**Locating a specified volume per atom among crystals that contain zirconium**

This memo records a search among 12 crystals that contain zirconium for a volume per atom of 15.3 Å³ within 0.4 Å³, calculating one candidate at a time with PBEsol in VASP. The mean atomic mass of each candidate is already known and is listed below.

| candidate | mean atomic mass (u) |
|---|---|
| Zr3Hf2O10 (I4/mmm) | 53 |
| ZrFe2 (cubic Laves) | 68 |
| Zr2Ta3NbN3 (Cm) | 96 |
| ZrHfSi2 (Pmmm) | 81 |
| Zr2Nb2Si3Ge (Pm) | 66 |
| Sr2ZrVO6 (P4/mmm) | 41 |
| Ba3Zr3Sn2C2 (P-4m2) | 95 |
| Zr3C2 (P6_3/mmc) | 60 |
| Zr2AlN3 (I4/mmm) | 42 |
| Zr2AlSb (Pmn2_1) | 83 |
| Zr3Si3N8 (R3) | 34 |
| ZrHfTi4N6 (C2) | 45 |

Among crystals that contain zirconium, mean atomic mass and volume per atom mostly rise together in earlier results: a higher mean atomic mass goes with a larger volume per atom. The search uses this. Starting with Zr2AlN3, the calculated volume per atom is 10.9 Å³. To raise the value, a crystal with a higher mean atomic mass is taken: Zr3C2, at 60 u. Its result is 15.5 Å³. The target of 15.3 Å³ is met by this crystal, and the search stops here.